Among 12 sheets that contain tellurium, one with an electron affinity of 3.762 eV, within 0.060 eV, was sought. Each candidate was calculated in turn with HSE06@PBE in GPAW 26.7.0. The crystal structures had been relaxed with PBEsol before these calculations. The band gap of each candidate was known from earlier calculations and is listed below.

| candidate | band gap (eV) |
|---|---|
| Bi2Sb2TeSe5 | 1.1 |
| Bi4Sb4Te4Se7S | 1.4 |
| PbPTe3 | 1.5 |
| GaIn2Te3 | 2.2 |
| Bi6Te6Se2S | 1.4 |
| W3MoTe8 | 1.6 |
| PbTe | 1.5 |
| PdPtTe2S2 | 1.9 |
| BiSbTeS2 | 1.7 |
| Bi2Te2S | 1.5 |
| BiSb3TeSe5 | 1.0 |
| Bi4Sb2Te7S2 | 1.1 |

For sheets that contain tellurium, earlier results indicated that the electron affinity is mostly smaller where the band gap is larger. This was used to pick candidates.

BiSb3TeSe5 was taken as the first candidate. Its electron affinity was 4.621 eV. Since the value was too high, PbPTe3 was calculated next, as its band gap of 1.5 eV was larger. The result was 3.779 eV. This was the crystal that had been looked for, and the search ended after two runs.